Goal: a strain normal to the plane of 0.8 % for SnS2 (CdI2 type), within 0.1 %, by adjusting the biaxial strain in the (0001) plane. Calculations: PET-OMat-S+D3(BJ), UPET 0.3.1. I have -1, -0.5, +0.5 and +1 % to choose from when setting up runs, and nothing in between.

First run: +1 %, result −1.4 %. The result so far is too low. Since a crystal that is stretched in a plane usually gets thinner across it, I moved to +0.5 %, which gives −0.5 %. The linear estimate from the last two points is about −0.22 %. I ran the closest available setting, −0.5 %, and got 0.4 %. Drawing a straight line through the last two results puts the target near −0.94 %. So next is −1 %, giving 0.8 %. The target of 0.8 % is met within the tolerance, and the search stops.

I have put every run from the steps above into the following table, in the order they were made.

\begin{tabular}{lr}
\hline
strain (\%) & normal strain (\%) \\
\hline
1 & -1.4 \\
0.5 & -0.5 \\
-0.5 & 0.4 \\
-1 & 0.8 \\
\hline
\end{tabular}